### Choosing the pressure that gives CsCl (CsCl type) a wanted lattice parameter a

This search concerns CsCl (CsCl type) and its lattice parameter a. The target is 4.06 Å, with a tolerance of 0.01 Å. The setting to vary is the pressure, and the runs use PBEsol in Quantum ESPRESSO. The only settings that can be computed are 0, 1.5, 3, 4.5 and 6 GPa.

The first setting tried is 3 GPa. The calculation gives 3.91 Å.

At this point the value is too low. The relevant fact is that pressure usually shortens the lattice parameters. This points to 1.5 GPa as the next setting. The run gives 3.97 Å.

A straight line through the last two runs reaches the target at about -0.7 GPa. The nearest available setting is 0 GPa. It gives 4.06 Å.

The result lies within the tolerance. The search took three runs in total.